Among 14 crystals of four elements, we look for an elastic constant C44 of 31.2 GPa within 2.0 GPa, computing each candidate with SevenNet-0 in SevenNet.

The following table gives the formation energy of the candidates, as obtained in earlier calculations.

```json
[
  {"candidate": "ScMn3Fe3Sn6", "structure": "P6mm", "formation energy (eV/atom)": -0.1495},
  {"candidate": "CdPbTeSe", "structure": "R3m", "formation energy (eV/atom)": -0.4561},
  {"candidate": "ScAl2GaSb4", "structure": "P4/mmm", "formation energy (eV/atom)": -0.2358},
  {"candidate": "CrAgTeSe", "structure": "R3m", "formation energy (eV/atom)": -0.2755},
  {"candidate": "LaYTi2S6", "structure": "Fm-3m", "formation energy (eV/atom)": -1.4478},
  {"candidate": "In2CdSnO6", "structure": "P-6m2", "formation energy (eV/atom)": -1.3384},
  {"candidate": "Zn2Hg2SeS3", "structure": "P3m1", "formation energy (eV/atom)": -0.4351},
  {"candidate": "KHf2BiO6", "structure": "P4/mmm", "formation energy (eV/atom)": -2.6672},
  {"candidate": "LiMn6In3Sb3", "structure": "P-6m2", "formation energy (eV/atom)": 0.0193},
  {"candidate": "TiNbRuMo", "structure": "F-43m", "formation energy (eV/atom)": -0.4266},
  {"candidate": "Sr2HfTaO6", "structure": "P4/mmm", "formation energy (eV/atom)": -3.1292},
  {"candidate": "TaWMoN3", "structure": "R3", "formation energy (eV/atom)": -0.5179},
  {"candidate": "Ca2ZnCdO4", "structure": "P4/mmm", "formation energy (eV/atom)": -2.0525},
  {"candidate": "MgAl2N2F2", "structure": "F-43m", "formation energy (eV/atom)": -1.7324}
]
```

Among crystals of four elements, a higher formation energy has mostly gone together with a lower elastic constant C44 in earlier results, and the search makes use of this.

We begin with Ca2ZnCdO4 and find 60.7 GPa.

This is too high, so we take a crystal with a higher formation energy next: TaWMoN3, whose formation energy is -0.5179 eV/atom. It gives 63.3 GPa.

For TaWMoN3 the value moves the wrong way. The formation energy guides the search only in part, and we continue. Since the result is too high, we go to a higher formation energy: LiMn6In3Sb3, at 0.0193 eV/atom, gives 30.8 GPa.

This crystal is the one the search looks for, and the search ends after three runs.